Which of 10 crystals of three elements has a band gap of 3.8 eV, within 0.2 eV? The band gap is calculated with mBJ in VASP, one candidate at a time. The geometries come from an earlier relaxation with HSE06+D3. Already available for all candidates is the mean atomic mass:

```
candidate,structure,mean atomic mass (u)
HgH6C2,P2_1/c,26
Bi2TeSe2,R-3m,141
GaHgCl4,P-1,69
MgH6C2,P2_1/c,6
P4Se3S3,P2_1,46
Zr2PtS6,P-31m,63
CdH6C2,P2_1/c,16
ZnH6C2,P2_1/c,11
AlGaTe5,Cm,105
H3SeC4,P2_1/c,16
```

In earlier results for crystals of three elements, mean atomic masses and band gaps mostly move in opposite directions, a higher mean atomic mass going with a smaller band gap. This guides the choice.

HgH6C2 comes first and yields 5.6 eV. To come down, the search turns to a higher mean atomic mass: GaHgCl4 (mean atomic mass 69 u) yields 3.7 eV. So this crystal is the one sought.